### Finding the biaxial strain in the (111) plane at which ZnO (zinc blende) reaches a chosen band gap

We want to know the biaxial strain in the (111) plane for which the band gap of ZnO (zinc blende) comes to 1.07 eV within 0.01 eV. Calculations with rSCAN, carried out in GPAW 26.7.0, will tell us. The crystal structures used here had been relaxed beforehand with PBEsol. For this task, the runs have been set up at 0, +1.5, +3 and +4.5 % and at no other settings.

We begin with a run at 0 %, which gives 1.14 eV. Since the first run already sat at an end of the range and came out too high, the search can only move the other way. +3 % gives 1.01 eV. The linear estimate based on the last two runs is about +1.6 %. Since +1.5 % is the nearest setting we have, we run there and find 1.08 eV. This meets the target of 1.07 eV within the tolerance, and the search is complete.